PbS (rock salt): share of Pb replaced by Sn required for a given volume per atom

This search determined the share of Pb replaced by Sn at which the volume per atom of PbS (rock salt) equalled 27.126 Å³ within 0.100 Å³, using PBE in VASP. The runs were restricted to the following settings: 0, 25, 50, 75 and 100 %.

At 25 %, the starting point, the result was 26.657 Å³. With the result too low and no direction yet known, the next run was placed at 50 %. It gave 26.119 Å³. A linear estimate from the last two runs gave about 3 %, and the calculation was therefore made at 0 %, the nearest setting, yielding 27.169 Å³. The result at 0 %, 27.169 Å³, met the target of 27.126 Å³, which ended the search after three runs.